This search looks among 11 crystals that contain rhenium for one whose formation energy is −0.5615 eV/atom within 0.0400 eV/atom, calculating candidates one by one with PET-OMAD-S in UPET.

The following table collects the mean atomic mass, which is known in advance for all candidates.

| candidate | structure | mean atomic mass (u) |
|---|---|---|
| TaReWP3 | Cm | 107.32 |
| ScTaNb2Re2 | Imm2 | 130.69 |
| ReWP2 | Pmm2 | 108.00 |
| Re2Pb | I4/mmm | 193.21 |
| TaVRe | Imma | 139.37 |
| Re3S3N2 | P-62m | 85.35 |
| Re2SiGe | P2_1 | 118.28 |
| ReMo | CsCl type | 141.08 |
| RhRe | P4/mmm | 144.56 |
| RuRe | R-3m | 143.64 |
| Re3W | Pmma | 185.62 |

Previous results for crystals that contain rhenium suggest that their formation energy mostly rises with the mean atomic mass, being higher where the mean atomic mass is higher. This relation guided which candidates were tried.

We begin with RhRe, which gives −0.0760 eV/atom. Since the result lies above the target, we turn to a crystal with a lower mean atomic mass, namely TaReWP3 (107.32 u), which yields −0.5785 eV/atom. Since this result lies within the tolerance, the crystal is the one sought, and no further candidates were needed.